The share of S replaced by Te is sought at which the density of Cd4SeS3 (Cm) reaches 5.02 g/cm³, within 0.04 g/cm³. This is answered by calculations with OFR2 in VASP. Only the settings 0, 33.3, 66.7 and 100 % are available for runs.

The starting point is 66.7 %. There, 5.62 g/cm³ is found. The value is too high. Which way to go cannot be told from one run. A second run at 100 % gives 5.80 g/cm³. That step led away from the target. The next run is made at 0 %, giving 5.04 g/cm³. The tolerance is met, so no further runs are needed.